## Which of the films with (010) faces that contain sulfur has the wanted work function

This entry searches 15 films with (010) faces that contain sulfur for a work function of 5.03 eV, within 0.07 eV. Each candidate is calculated in turn with PBEsol in the unnamed plane-wave code.

The table lists the mean nearest-neighbour distance of each candidate, taken from earlier calculations.

| candidate | crystal structure | film | mean nearest-neighbour distance (Å) |
|---|---|---|---|
| InS(010) | Pnnm | 10.7 Å | 2.5715 |
| PdSeS(010) | Pca2_1 | 17.6 Å | 2.2691 |
| V2SbTeS(010) | P2_1/m | 8.3 Å | 2.4049 |
| Pb5S2O8(010) | – | 15 Å, S at the surface | 2.1819 |
| Bi2Sb2Te5S(010) | Cm | 6.4 Å | 2.7958 |
| Co3Te4S2(010) | – | 9 Å, S at the surface | 2.3653 |
| Cu2GeSe2S(010) | Imm2 | 11.5 Å | 2.2657 |
| Ti3SeS2(010) | Cm | 9.8 Å | 2.4241 |
| Hf2V2SO7(010) | – | 13 Å, S at the surface | 1.9789 |
| Sc6As2S(010) | C2/m | 3.7 Å | 2.5839 |
| Pt2TeSe2S(010) | Cm | 7.6 Å | 2.4105 |
| PdSnS(010) | Pca2_1 | 12.2 Å | 2.4354 |
| Cu2GeS3(010) | Imm2 | 22.1 Å | 2.2226 |
| Ti2Ru2SO7(010) | – | 13 Å, S at the surface | 1.9266 |
| Ba3IrSO5(010) | – | 12 Å, S at the surface | 2.1509 |

The choice is guided by earlier results for films with (010) faces that contain sulfur. In these, a larger mean nearest-neighbour distance mostly comes with a smaller work function.

The first candidate is InS(010). Its work function comes out at 4.36 eV. Too low. Co3Te4S2(010) is chosen next for its smaller mean nearest-neighbour distance of 2.3653 Å. The result is 5.04 eV. The search ends with this crystal, after two runs. Its result is within the tolerance.